Goal: find the biaxial strain in the (001) plane at which the mean nearest-neighbour distance of Al2GaInN4 (P-42m) is 1.9477 Å, give or take 0.0004 Å. The calculations are done with PBEsol in the unnamed plane-wave code. Runs can only be done at the following settings: -0.5, 0, +0.5 and +1 %.

Starting at 0 %, we get 1.9446 Å. So far the result is too low. The physics helps here: stretching a crystal usually moves its atoms apart. Following that, we go to +1 %, which gives 1.9504 Å. From a straight line through the last two points, the target should be at roughly +0.53 %. At +0.5 %, the nearest setting, we get 1.9475 Å. With that, the result is inside the tolerance and no further runs are needed.

The table below collects every run from this page, in the order they were made.

```
strain (%)  mean nearest-neighbour distance (Å)
0                                        1.9446
1                                        1.9504
0.5                                      1.9475
```